A survey of crystals of three elements for a prescribed band gap

Which of 13 crystals of three elements has a band gap of 4.12 eV, to within 0.20 eV? To answer this, the band gap is calculated with G0W0@PBEsol in VASP for one candidate at a time. Relaxation of the crystal structures was carried out in advance with r2SCAN.

Known values of the mean atomic mass for all candidates are collected in the table below.

| candidate | structure | mean atomic mass (u) |
|---|---|---|
| RbCdF3 | cubic perovskite | 50.97 |
| ScAlO3 | P4/mbm | 23.99 |
| SnSiO4 | Pc | 35.13 |
| NbMoN2 | P-6m2 | 54.22 |
| YTlS2 | R-3m | 89.35 |
| AlInP2 | Pmn2_1 | 50.94 |
| Na3GaF6 | Fm-3m | 25.27 |
| Na3LiH4 | Pm-3m | 9.99 |
| Si3Sn3N8 | Cc | 39.46 |
| AlIn3N4 | Pm | 53.43 |
| Mg5CdTe6 | P31m | 83.29 |
| LiNbO3 | Amm2 | 29.57 |
| Li2TiO3 | C2/c | 18.29 |

Previous results for crystals of three elements indicate that the band gap is mostly smaller where the mean atomic mass is higher. This relation informs the selection. The first candidate is NbMoN2, for which the band gap comes out as 0.00 eV. The result lies below the target. A candidate with a lower mean atomic mass is therefore selected, namely Li2TiO3, at 18.29 u, and its calculation yields 4.33 eV. A straight line through the preceding two results meets the target at a mean atomic mass of approximately 20.03 u. The candidate closest to this is ScAlO3, with 23.99 u, and it yields 4.22 eV. After three runs, ScAlO3 is found to meet the target, with 4.22 eV.